# Finding the biaxial strain in the (0001) plane that gives Ru (hcp) a chosen basal-plane product of resistivity and mean free path

Our question is at what biaxial strain in the (0001) plane the basal-plane product of resistivity and mean free path of Ru (hcp) reaches 5.133 ×10⁻¹⁶ Ω m², allowing a tolerance of 0.010 ×10⁻¹⁶ Ω m². To answer it, we run calculations with r2SCAN in the unnamed plane-wave code. Only 0, +1, +2 and +3 % are available as settings for the runs, and any answer must be chosen from among them.

We begin with a first run at +2 %, which gives 5.333 ×10⁻¹⁶ Ω m². That lies above the target, and one run alone cannot tell us the direction. A second run at 0 % gives 5.136 ×10⁻¹⁶ Ω m². The result lies within the tolerance, which means the search is finished. Reaching 5.133 ×10⁻¹⁶ Ω m² took two runs.